### Search of crystals of space group P2_1/m for a given maximum zone-centre phonon frequency without LO shift

Which of 15 crystals of space group P2_1/m has a maximum zone-centre phonon frequency without LO shift of 390.0 cm⁻¹, within 30.0 cm⁻¹? The maximum zone-centre phonon frequency without LO shift is calculated with PBEsol in the unnamed plane-wave code, one candidate at a time.

The table gives the mean atomic mass, already known, for every candidate.

```
candidate  mean atomic mass (u)
Lu2Si2O7                     47
TiW                         116
CdSO3                        38
Ge3P2N2                      44
PdPtSiGe                    101
Ti2BC                        30
Si3P2N2                      25
HfSnS4                       71
NiPtSiGe                     89
Si2GeN4                      26
PbSO3                        57
NbMo                         94
Sn3P2N2                      64
SrAgBiSe3                   107
Hf2GeN4                      69
```

Among crystals of space group P2_1/m, those with a higher mean atomic mass have mostly had a lower maximum zone-centre phonon frequency without LO shift in earlier results, and the choice of candidates follows this.

For Lu2Si2O7, the first candidate, the maximum zone-centre phonon frequency without LO shift is 1033.1 cm⁻¹.

Too high, hence a higher mean atomic mass. SrAgBiSe3, at 107 u, gives 161.0 cm⁻¹.

By a straight line through the last two results, the target lies at a mean atomic mass of about 91 u. NiPtSiGe (89 u) is nearest and yields 371.9 cm⁻¹.

This crystal meets the target 390.0 cm⁻¹ within the tolerance and ends the search after three runs.